## Log: volume per atom of Al2Cu (P-3m1) as a function of biaxial strain in the (0001) plane

Target for Al2Cu (P-3m1): a volume per atom of 13.96 Å³, within 0.04 Å³. I change the biaxial strain in the (0001) plane and calculate each setting with EAM in LAMMPS. My runs have to be done at one of -2, -1, 0, +1 and +2 %.

The first run, at 0 %, gives 13.78 Å³. So far the result is too low. I know that stretching a crystal usually gives it more volume, so the next setting to try was +2 %. It gave 14.19 Å³. The linear estimate from the last two runs is about +0.9 %. I used +1 %, the closest setting, and got 13.98 Å³. That matches 13.96 Å³ within tolerance. Done.